**Finding a crystal with a chosen Young's modulus among crystals that contain silicon**

Among 14 crystals that contain silicon, one with a Young's modulus of 89.1 GPa (tolerance 9.0 GPa) is sought. Candidates are calculated one after the other with GFN1-xTB in tblite.

The following table lists the mean nearest-neighbour distance of each candidate, taken from earlier calculations.

| candidate | structure | mean nearest-neighbour distance (Å) |
|---|---|---|
| Co2Ni2Si3Ge | P1 | 2.337 |
| TiSi4GeN8 | I-4 | 1.773 |
| HfSi5N8 | F-43m | 1.891 |
| Si8Ge3Sn | P3m1 | 2.443 |
| Si5SnN8 | I-4 | 1.773 |
| Si5Ge2Sn2C | Cm | 2.262 |
| TaSi4C5 | R3m | 1.941 |
| NbSi4C5 | I-4m2 | 1.941 |
| Si4PbC5 | Cm | 1.945 |
| Si3Ge2Sn3 | R3m | 2.518 |
| Si3Ge3Sn2 | Pm | 2.463 |
| Si14GeSn | Amm2 | 2.421 |
| NbSi5C6 | P3m1 | 1.938 |
| SiSn2 | P3m1 | 2.625 |

Earlier results for crystals that contain silicon show that those with a larger mean nearest-neighbour distance mostly have a lower Young's modulus. This guides the choice of the next candidate.

For NbSi4C5, the first crystal calculated, the result is 230.7 GPa. This is too high, so a crystal with a larger mean nearest-neighbour distance is next: Si3Ge3Sn2, whose mean nearest-neighbour distance is 2.463 Å. It gives 77.1 GPa. A straight line through the last two results places the target at a mean nearest-neighbour distance of about 2.422 Å. The closest remaining candidate is Si14GeSn (2.421 Å), which gives 109.6 GPa. To bring the value down, we go to a larger mean nearest-neighbour distance. The candidate Si8Ge3Sn, at 2.443 Å, gives 90.1 GPa. This is the crystal that was looked for, so the search ends here.